Calculations at the PBEsol level in SIESTA are used here to find at which strain along [1-100] under uniaxial stress the minimum direct gap of AlN (wurtzite) equals 4.009 eV, within 0.010 eV. Runs are possible only at the following settings: -1.2, 0, +1.2 and +2.4 %.

Starting at 0 %, the calculation gives 4.211 eV. Next comes +1.2 %, because the value is too high and one run alone does not tell which way to go. This gives 4.114 eV. Using a straight line through the two latest results gives about +2.5 %, and the run at +2.4 %, the nearest setting, gives 4.008 eV. That is close enough to 4.009 eV, and the search stops after three runs.